Target: a substitution energy of 0.86 eV, within 0.20 eV, among 11 mercury-doped crystals. Each candidate is calculated in turn with SevenNet-0+D3(BJ) in SevenNet.

The distance to the site's neighbours of each candidate is known from earlier calculations:

```
candidate	crystal structure	defect	mean distance to neighbours (Å)
Sc4AlN5	R-3m	Hg-doped, cell of 40 atoms	2.31
Al2Ga3InN6	P-4m2	Hg-doped, cell of 48 atoms	2.21
GaP	wurtzite	Hg-doped, cell of 36 atoms	2.50
ScIn3N4	Pm-3m	Hg-doped, cell of 32 atoms	2.48
InAlSb2	R3m	Hg-doped, cell of 28 atoms	2.81
Al4GaSb5	Imm2	Hg-doped, cell of 30 atoms	2.78
AlBiO3	R3c	Hg-doped, cell of 40 atoms	2.30
GaSe	R3m	Hg-doped, cell of 28 atoms	2.65
Ga4TeSe3	P3m1	Hg-doped, cell of 32 atoms	2.77
ZnCd3Se4	P-43m	Hg-doped, cell of 32 atoms	2.68
GaInAs2	Amm2	Hg-doped, cell of 32 atoms	2.61
```

Among mercury-doped crystals, a larger distance to the site's neighbours has mostly gone with a lower substitution energy in earlier results. The search uses this as a guide.

The substitution energy of Hg-doped GaP, the first candidate, comes out as 1.37 eV. Since the value exceeds the target, Hg-doped GaInAs2 follows, with a larger distance to the site's neighbours (2.61 Å) and a result of 0.96 eV. The result meets the target of 0.86 eV within tolerance, and the search ends with this crystal after two runs.